The density of Si4C (C2/m) is to be brought to 2.613 g/cm³, within 0.010 g/cm³. The required pressure is found by runs with PBEsol, done in VASP. Available settings: 0, 3, 6 and 9 GPa. No other settings can be run.

First, 0 GPa is tried. It gives 2.569 g/cm³.

3 GPa is chosen next. The reason is that the current value is too low and pressure raises the density. The run at 3 GPa gives 2.640 g/cm³.

The target of 2.613 g/cm³ is bracketed by 0 GPa and 3 GPa. These settings are neighbours, so nothing lies between them. Neither result is within the tolerance. 3 GPa gives the closest value, 2.640 g/cm³. The estimate from a straight line between the two is about 1.9 GPa.